### Screening of crystals of space group Pmma for a given minimum optical phonon frequency

Objective: a minimum optical phonon frequency of 89.3 cm⁻¹ ± 2.0 cm⁻¹ among 13 crystals of space group Pmma. Method: PBEsol in VASP 6.6.1, one candidate per run.

For each candidate, the bulk modulus from earlier calculations is as follows.

| candidate | bulk modulus (GPa) |
|---|---|
| NbPt | 256 |
| Nb3V | 183 |
| IrW | 367 |
| SiGe | 82 |
| ScInN2 | 157 |
| CaPbO2 | 65 |
| PtMo | 307 |
| PtW | 330 |
| VPt | 267 |
| PtRe | 358 |
| Nb3W | 212 |
| CuAuSn2 | 90 |
| TaVB4 | 306 |

Guiding rule, from earlier results for crystals of space group Pmma: the bulk modulus and the minimum optical phonon frequency mostly rise together, so a higher bulk modulus points to a higher minimum optical phonon frequency. Starting with ScInN2, the calculated minimum optical phonon frequency is 63.2 cm⁻¹. This is too low, so a crystal with a higher bulk modulus is next: VPt, with 267 GPa. It gives 94.6 cm⁻¹. A straight line through the last two results puts the target at a bulk modulus of about 248 GPa. Of the remaining candidates, NbPt (256 GPa) is nearest. It gives 90.9 cm⁻¹. The value agrees with 89.3 cm⁻¹ within tolerance, which identifies this crystal as the one being searched for.